# Looking through films that contain tin for a suitable surface energy

The task is to find which of 14 films that contain tin comes to a surface energy of 0.215 J/m², allowing 0.040 J/m². The candidates are calculated with PBE in the unnamed code, one at a time.

Earlier calculations give the mean nearest-neighbour distance for every candidate, as shown in the following table.

```
candidate             crystal structure    film  mean nearest-neighbour distance (Å)
GeSnTeSe(11-20)                     R3m  19.1 Å                                 2.76
Sn4PbTe4Se(100)                    I4mm   9.0 Å                                 2.97
CuAuSn2(11-20)                    P-6m2  10.8 Å                                 2.65
HfSnO4(010)                        Cmmm   3.5 Å                                 2.06
HgSnCO(11-20)                       R3m  14.5 Å                                 2.07
Mg2Zn3SnSe3S3(10-10)               P31m   6.0 Å                                 2.41
InAuSn(001)                        C2/m  11.6 Å                                 2.86
LaGeSn(100)                       I-4m2   4.3 Å                                 2.85
GeSn2Te2Se(11-20)                  P3m1   4.3 Å                                 2.79
Sr2HfSnO6(100)                     I4/m  11.5 Å                                 2.14
CoAgSn2(010)                     Pmn2_1  20.7 Å                                 2.66
SnPbSeS(11-20)                      R3m  12.8 Å                                 2.74
Si2GeSnC2(11-20)                   P3m1   3.5 Å                                 1.93
ZnSnN2(100)                      Pca2_1  14.8 Å                                 2.02
```

Among films that contain tin, the surface energy has mostly been found to decrease as the mean nearest-neighbour distance becomes larger in earlier results, so this helped decide which candidate to try next.

The first candidate is ZnSnN2(100), and its surface energy comes out as 1.119 J/m².

The value is too high. The next choice is therefore SnPbSeS(11-20), which has a larger mean nearest-neighbour distance of 2.74 Å, and its result is 0.195 J/m².

This result is close enough to the target of 0.215 J/m², so the search ends with this crystal after two runs.